Here 10 crystals that contain rhenium are checked one at a time for a mean nearest-neighbour distance of 1.87 Å, to within 0.03 Å, using LDA in the unnamed plane-wave code.

The mean atomic mass of each candidate is known in advance and listed here.

\begin{tabular}{lrr}
\hline
candidate & structure & mean atomic mass (u) \\
\hline
ReMoO6 & P4/mnc & 47.27 \\
ReMoO6 & P4/mmm & 47.27 \\
ReMoS4 & P-6m2 & 68.40 \\
TaReW2S8 & P-6m2 & 82.61 \\
TaRe & Cmmm & 183.58 \\
Re3MoTe4S4 & R3m & 107.77 \\
ReMoSe4 & P-6m2 & 99.67 \\
ReSnS4 & P-6m2 & 72.19 \\
NbReS4 & P-6m2 & 67.89 \\
TiReS4 & P-6m2 & 60.39 \\
\hline
\end{tabular}

For crystals that contain rhenium, the mean atomic mass and the mean nearest-neighbour distance have mostly risen together in earlier results. So we pick candidates with that in mind.

The first candidate is TiReS4. Its mean nearest-neighbour distance comes out at 2.38 Å. That is above the target. A crystal with a lower mean atomic mass should help, so ReMoO6 (P4/mnc) (47.27 u) is next, giving 1.86 Å. This crystal meets the target, and we stop.